### Picking a crystal by its Fermi velocity: a look at crystals of space group P3m1

Which of 10 crystals of space group P3m1 has a Fermi velocity of 2.57 ×10⁵ m/s, within 0.10 ×10⁵ m/s? To find out, we calculate the Fermi velocity with PBE in FLEUR MaX-R8.1, one candidate at a time. Before these calculations, the structures had been relaxed with PBEsol. Each candidate's mean atomic mass is known in advance, as the table shows:

| candidate | mean atomic mass (u) |
|---|---|
| ZrVCN | 42.0 |
| HfWN | 125.4 |
| ZrWN | 96.4 |
| FeNiPt | 103.2 |
| CuRh | 83.2 |
| GaAgTeSe | 96.0 |
| AlCuRh | 64.5 |
| AgAuPdSn | 132.5 |
| TiWN | 81.9 |
| AlCuIr | 94.2 |

Among crystals of space group P3m1, a higher mean atomic mass has mostly gone together with a higher Fermi velocity in earlier results. That helps decide which candidate to try.

1. The search begins with AgAuPdSn, giving 7.77 ×10⁵ m/s.
2. The value lies above the target. A crystal with a lower mean atomic mass should help, so ZrVCN (42.0 u) is next, giving 2.55 ×10⁵ m/s.

That matches the target of 2.57 ×10⁵ m/s, so this crystal is the one the search was after.